The task is to find the strain along [001] under uniaxial stress at which ZrTa2 (I4/mmm) has a density of 12.610 g/cm³, to within 0.010 g/cm³. Calculations with PBE, performed in CP2K, provide the answer. Only the settings -3, -1.5, 0, +1.5 and +3 % can be used in the calculations.

Starting at 0 %, the value comes out as 12.659 g/cm³.
Because the current value is too high and stretching a crystal usually lowers its density, the setting is moved accordingly. The run at +1.5 % gives 12.610 g/cm³.
Since this is within the tolerance, the search is complete.